Among 12 crystals that contain selenium, we look for a formation energy of -1.84 eV/atom, within 0.07 eV/atom. Calculations with r2SCAN in VASP 6.6.1 handle one candidate at a time. Before any calculation, the mean atomic mass of every candidate is at hand:

```
candidate    structure  mean atomic mass (u)
Li4SeSO8           P-1                    19
Ge2SnTe2Se          Cm                   100
BeCd3SeS3          R3m                    65
In3AgSb2Se2      P-4m2                   107
Zn3Be2Se4S         R3m                    56
CdHg6Te4Se3        R3m                   147
YSe          rock salt                    84
Sn4Te2SeS5          Cm                    81
Sr2CaSe3         P-3m1                    75
Zn2CdSe2S           P1                    72
Hg5Te2Se2S        Imm2                   145
ZrTiSe4           C2/m                    76
```

Earlier results for crystals that contain selenium show a pattern. Those with a higher mean atomic mass mostly have a higher formation energy. That helps steer the search.

The first calculation is for ZrTiSe4. It yields -1.26 eV/atom. The result is too high. The next pick is Zn3Be2Se4S, with a lower mean atomic mass of 56 u. It returns -0.86 eV/atom. The result for Zn3Be2Se4S moved away from the target, against the rule of thumb. So the mean atomic mass is not all that counts. The search goes on. Since the value is too high, the next candidate should have a lower mean atomic mass. Li4SeSO8, with 19 u, gives -1.85 eV/atom. This crystal matches -1.84 eV/atom closely enough. The search is over.